**Screening of crystals that contain oxygen for a chosen value of the density**

This search targets a density of 4.781 g/cm³ (within 0.200 g/cm³) among 11 crystals that contain oxygen. I calculate candidates one by one with SevenNet-l3i5+D3(BJ) in SevenNet. The following table lists the mean atomic mass of all candidates, which is known beforehand.

```
candidate   structure  mean atomic mass (u)
MgGeO3           Cmcm                 28.99
LaAlCu2O4        C2/m                 44.62
Na3AuO          Pm-3m                 56.39
Sr2ZrTiO6        Amm2                 41.03
CaZrAl2O6         R32                 28.13
Mg2SiCO6          R32                 18.47
ZrHf3O8          Pmm2                 62.89
Na2PbO2    P2_12_12_1                 57.04
LiTaO3            R3c                 47.18
TiSnPb2O6      P4/mmm                 67.70
ZnSnO2         P2_1/m                 54.02
```

Among crystals that contain oxygen, a higher mean atomic mass has mostly gone with a higher density in earlier results, and I rely on this to choose among the candidates. A first calculation for ZrHf3O8 yields 9.367 g/cm³. With the result above the target, I move to CaZrAl2O6, whose mean atomic mass of 28.13 u is lower. The calculation gives 4.752 g/cm³. The value agrees with 4.781 g/cm³ within the tolerance, so this crystal is the answer to the search.